# Biaxial strain in the (0001) plane as a control on the density of GaIn3SbAs3 (R3m)

We search for the biaxial strain in the (0001) plane that brings the density of GaIn3SbAs3 (R3m) to 5.387 g/cm³ within 0.008 g/cm³, using PBE in VASP 6.6.1. Runs are available at -1, -0.5, 0, +0.5 and +1 % and at no other setting.

Our first run uses 0 % and returns 5.309 g/cm³.

The value so far is too low. Since stretching a crystal usually lowers its density, the search moves to -0.5 %, which gives 5.348 g/cm³.

The linear estimate from the last two runs points to about -1.00 %, so we run at -1 %, the closest available setting. It yields 5.388 g/cm³.

That meets the target of 5.387 g/cm³ within the tolerance, and the search stops after three runs.

The table below lists every run described above, in the order we carry them out.

| strain (%) | density (g/cm³) |
|---|---|
| 0 | 5.309 |
| -0.5 | 5.348 |
| -1 | 5.388 |